IrMoO5 (Amm2): vary biaxial strain in the (001) plane until the mean nearest-neighbour distance is 1.925 Å (tolerance 0.002 Å). Calculated with MACE-MPA-0 using MACE 0.3.16. Runs are available only at 0, +1.5, +3 and +4.5 %.

Run 1, at 0 %: 1.911 Å. The result is too low, and stretching a crystal usually moves its atoms apart. That points to +1.5 %, which was run next and gives 1.926 Å. That meets the tolerance. No further runs needed. By interpolation, 1.925 Å falls at roughly +1.40 %.